I used TASK in GPAW 26.7.0 to find which of 10 crystals that contain selenium reaches a band gap of 2.089 eV. The tolerance was 0.030 eV, and each run covered one candidate. The geometries come from an earlier relaxation with PBE. That is not the method behind the values here.

Each candidate's mean atomic mass is already available. I list them below.

```
candidate            mean atomic mass (u)
WSe3 (P4/nmm)                         105
ZnSe (zinc blende)                     72
Cd4TeSe2S (Pm)                         96
Ga4Tl4Te6SeS (Amm2)                   123
ZnCdSe2 (P3m1)                         84
Zn2CdTeSe2 (P3m1)                      88
Pb2SeS (Pmm2)                         131
Zn3CdSe4 (P3m1)                        78
Zn4TeSe2S (Pm)                         72
TaCu3Se4 (P-43m)                       86
```

For crystals that contain selenium, earlier results link the two properties in opposite directions. Those with a higher mean atomic mass mostly have a smaller band gap. I picked candidates on that basis.

Zn2CdTeSe2 came first. Its band gap is 1.709 eV. That is too low. So the next candidate has a lower mean atomic mass: ZnSe, at 72 u. It gives 2.696 eV. From the last two runs, a linear estimate gives a mean atomic mass of roughly 82 u. ZnCdSe2 has 84 u, the nearest of those left. The result is 2.084 eV. So this is the crystal that meets 2.089 eV.